Finding a crystal with a chosen density among crystals of space group P3m1

The task is to find, among 9 crystals of space group P3m1, a crystal whose density is 7.987 g/cm³ within 0.200 g/cm³. The calculations use r2SCAN+rVV10 in VASP. They are done one candidate at a time. For each candidate, the mean atomic mass is already known:

```json
[
  {"candidate": "HfTiNbN3", "mean atomic mass (u)": 60.2},
  {"candidate": "SnPbC2", "mean atomic mass (u)": 87.5},
  {"candidate": "GeSn6C5", "mean atomic mass (u)": 70.4},
  {"candidate": "Zr3CoNi2Si3", "mean atomic mass (u)": 59.4},
  {"candidate": "Al3SbAs2", "mean atomic mass (u)": 58.8},
  {"candidate": "ScInN2", "mean atomic mass (u)": 46.9},
  {"candidate": "Al3B3PN5", "mean atomic mass (u)": 17.9},
  {"candidate": "AlGa2As3", "mean atomic mass (u)": 65.2},
  {"candidate": "Zr2TeS3", "mean atomic mass (u)": 67.7}
]
```

Earlier results for crystals of space group P3m1 show a trend. Those with a higher mean atomic mass mostly have a higher density. We use this to guide the choice.

First candidate: Al3SbAs2, with a density of 3.929 g/cm³. Below the target, so we move to a higher mean atomic mass. SnPbC2 (87.5 u) yields 8.119 g/cm³. This crystal is the one sought. The search took two runs.